Finding the biaxial strain in the (001) plane that gives Ni11Ge2Te4 (P4mm) a chosen density

Using rVV10 in the unnamed code, we look for the biaxial strain in the (001) plane that brings the density of Ni11Ge2Te4 (P4mm) to 7.874 g/cm³, within 0.008 g/cm³. The runs can only be made at the following settings: -1, 0, +1 and +2 %.

A first calculation at 0 % yields 7.963 g/cm³. To correct a value that is too high, we use the fact that stretching a crystal usually lowers its density. This leads to +1 %, and the run gives 7.911 g/cm³. A linear estimate from the last two runs puts the target near +1.7 %. The nearest setting we can use is +2 %. It gives 7.871 g/cm³. This meets the tolerance, and the search finishes.